**Share of As replaced by P required for a given mean nearest-neighbour distance of AlGaIn2As4 (P-42m)**

The aim is to find the share of As replaced by P at which the mean nearest-neighbour distance of AlGaIn2As4 (P-42m) reaches 2.441 Å, within 0.004 Å. This is determined with PET-OMat-S+D3(BJ) calculations in UPET. Runs are available at 0, 25, 50, 75 and 100 % and at no intermediate or further settings.

At 75 %, the first calculation gives 2.431 Å. Too low a value was obtained. With only one run the direction is unknown, so a second one is done at 100 %. It gives 2.416 Å. A linear estimate from the last two results gives about 58 %. The closest setting that can be used is 50 %, and it gives 2.449 Å. The search ends without a setting that fits. Between 50 % and 75 %, two neighbouring settings, the result passes 2.441 Å, yet neither is close enough. The best is 50 % at 2.449 Å. Interpolating linearly gives about 61 % for the target.

For reference, the runs described above are collected in the table below in the order in which they were made.

| share replaced (%) | mean nearest-neighbour distance (Å) |
|---|---|
| 75 | 2.431 |
| 100 | 2.416 |
| 50 | 2.449 |